The aim is to find, among 10 crystals of space group Pnma, one with a band gap of 3.0 eV within 0.1 eV. Candidates are calculated one by one using LDA in VASP 6.6.1. The crystal structures were relaxed beforehand with r2SCAN.

For all candidates, the mean atomic mass is available in advance:

<table>
<tr><th>candidate</th><th>mean atomic mass (u)</th></tr>
<tr><td>NiGe</td><td>66</td></tr>
<tr><td>ScTa3O9</td><td>56</td></tr>
<tr><td>TlAgSe</td><td>130</td></tr>
<tr><td>NaCdSb</td><td>86</td></tr>
<tr><td>NaScSe2O6</td><td>32</td></tr>
<tr><td>CaH2</td><td>14</td></tr>
<tr><td>PdGe</td><td>90</td></tr>
<tr><td>PtGe</td><td>134</td></tr>
<tr><td>Y3NbO7</td><td>43</td></tr>
<tr><td>HfSi</td><td>103</td></tr>
</table>

The choice of candidate is guided by earlier results for crystals of space group Pnma: in these, the mean atomic mass and band gap mostly move in opposite directions, so a higher mean atomic mass points to a smaller band gap.

We begin with NaScSe2O6, which gives 3.8 eV.

Since the value is too high, ScTa3O9 is tried next because of its higher mean atomic mass of 56 u. Its result is 2.6 eV.

Drawing a straight line through the two most recent results points to a mean atomic mass near 48 u. We therefore try Y3NbO7 (43 u) and obtain 3.0 eV.

This is the crystal the search was looking for, so it ends here.